We search among 11 crystals that contain indium for one with a shear modulus of 34 GPa. A difference of 3 GPa is allowed. Each candidate is calculated in turn with LDA in CP2K 2026.2.

Earlier calculations give the mean nearest-neighbour distance of each candidate. The table below lists them.

| candidate | mean nearest-neighbour distance (Å) |
|---|---|
| GaInSe2 (P-3m1) | 2.5382 |
| InAlN2 (R-3m) | 2.1256 |
| InBSb2 (P-4m2) | 2.4477 |
| AlInO3 (R3c) | 1.9200 |
| InS (C2/m) | 2.5253 |
| GaInAsN (Cm) | 2.1277 |
| Sc2GaInS6 (Cm) | 2.3788 |
| AlInBSb3 (Cc) | 2.4181 |
| AlIn3Sb3P (R3m) | 2.5685 |
| Ga2InBiO6 (P-3m1) | 2.0010 |
| In4As3P (P-43m) | 2.5744 |

We choose the next candidate with a rule from earlier results. For crystals that contain indium, the shear modulus is mostly lower when the mean nearest-neighbour distance is larger.

First we calculate InS. Its shear modulus is 21 GPa. Too low. We need a smaller mean nearest-neighbour distance, so we take InBSb2 (2.4477 Å). It gives 32 GPa. The result is close enough to 34 GPa, and the search stops here.